Calculations with PBEsol in GPAW 26.7.0 were used to determine the pressure at which AlF3 (R-3c) attains a band gap of 8.208 eV, within 0.040 eV. For the geometries, we relied on an earlier relaxation with PBE. Within this study, runs can be made at 0, 2, 4, 6 and 8 GPa and at no other setting.

The first run, at 0 GPa, gives 7.460 eV. 4 GPa was tried next, because the first run, made at the end of the range of settings, gave a value that was too low and left candidates on one side only. It gave 7.947 eV. At 6 GPa, the setting closest to the linear estimate of 6.1 GPa, the result is 8.106 eV. A straight line through the last two runs reaches the target at about 7.3 GPa. The nearest available setting, 8 GPa, gives 8.229 eV. No further settings were tried, as this value falls within the tolerance. The search thus required four runs.